The aim is the strain along [001] under uniaxial stress at which RbOs2O6 (Fd-3m) has a uniaxial stress of -3.7 GPa, to within 0.5 GPa. Calculations use PET-MAD-S 1.6 in UPET 0.3.1. The available settings are -3, -1.5, +1.5 and +3 %. No other setting can be run.

The first run, at +3 %, gives 5.0 GPa. It is known that more stretching needs more tensile stress. Because the current value is too high, the next run used +1.5 % and obtained 2.6 GPa.

A straight line through the last two runs reaches the target at about -2.4 %. The nearest available setting, -3 %, gives -5.2 GPa. Drawing a straight line through the last two results puts the target near -2.1 %. The run at -1.5 %, the nearest setting, gives -2.6 GPa. The search ends without a match. The target of -3.7 GPa lies between the results for -3 % and -1.5 %, which are adjacent settings, yet both miss the tolerance. Of the two, -1.5 % comes closest with -2.6 GPa. Linear interpolation puts the target near -2.1 %.